Crystals of space group Pm screened by density

This search goes through 13 crystals of space group Pm to find a density of 6.86 g/cm³, within 0.20 g/cm³. One candidate is calculated at a time, using PBEsol in VASP. The mean atomic mass of every candidate is known beforehand:

| candidate | mean atomic mass (u) |
|---|---|
| Ba4Zr3HfO12 | 59.67 |
| Ga3InN4 | 47.50 |
| Mg3SnSe4 | 63.44 |
| K2AuH3 | 46.37 |
| GaAl3N4 | 25.84 |
| Be16H | 8.54 |
| HfC | 95.25 |
| Sn2Se3S | 84.40 |
| LaTlS2 | 101.85 |
| Y | 88.91 |
| SiC | 20.05 |
| Sr | 87.62 |
| CsI | 129.91 |

For crystals of space group Pm, earlier results show that the density is mostly higher where the mean atomic mass is higher. This helps in choosing which candidate to try.

For a start, Ga3InN4 is taken. Its density is 6.40 g/cm³.

The value lies below the target, so the next candidate needs a higher mean atomic mass. Ba4Zr3HfO12, with 59.67 u, gives 6.78 g/cm³.

This crystal is the one that was looked for, and the search ends after two runs.